This section searches for the pressure that brings the lattice parameter a of CdSe (zinc blende) to 5.8421 Å, to within 0.0100 Å, using PBEsol+D3(BJ) calculations in SIESTA. The choice is limited to 0, 2, 4, 6 and 8 GPa, since these are the only settings at which runs can be made.

Starting at 0 GPa, the calculation gives 6.0035 Å. Here the value is too high, and pressure usually shortens the lattice parameters. This points to 2 GPa as the next setting, which yields 5.9404 Å.

A straight line through the last two runs reaches the target at about 5.1 GPa. The nearest available setting is 6 GPa, which gives 5.8443 Å. This is within the tolerance of the target, so the search ends after three runs.